The question was which of 11 sulfur interstitials has a defect formation energy of 1.139 eV, within 0.050 eV. The defect formation energy had to be calculated with PET-MAD-S 1.6+D3(BJ) in UPET 0.3.1 for one candidate at a time. The following table gives the maximum shift of a host atom of the candidates, taken from earlier calculations.

| candidate | crystal structure | defect | max. shift of a host atom (Å) |
|---|---|---|---|
| ZnCdSeS | P3m1 | S interstitial, cell of 37 atoms | 1.07 |
| Cd4Hg2Se5S | Cm | S interstitial, cell of 37 atoms | 1.25 |
| Sn2SeS3 | P3m1 | S interstitial, cell of 37 atoms | 1.11 |
| Sb6Te4Se4S | Cm | S interstitial, cell of 31 atoms | 0.84 |
| HfSeS | P3m1 | S interstitial, cell of 46 atoms | 1.06 |
| GaS | R-3m | S interstitial, cell of 29 atoms | 1.21 |
| Zn4TeSe2S | P3m1 | S interstitial, cell of 33 atoms | 1.05 |
| Ga8Te2Se5S | Pm | S interstitial, cell of 33 atoms | 1.15 |
| ZnS | R3m | S interstitial, cell of 31 atoms | 1.28 |
| W2Se3S | P3m1 | S interstitial, cell of 25 atoms | 1.33 |
| Sb4Se3S3 | Pm | S interstitial, cell of 41 atoms | 0.93 |

Among sulfur interstitials, a larger maximum shift of a host atom has mostly gone together with a higher defect formation energy in earlier results, and this guided the search.

I began with the S interstitial in W2Se3S, whose defect formation energy came out as 1.873 eV. This value is too high. A smaller maximum shift of a host atom was called for, so I chose the S interstitial in Cd4Hg2Se5S, at 1.25 Å, which gave 1.139 eV. This is the crystal sought. The search took two runs in total.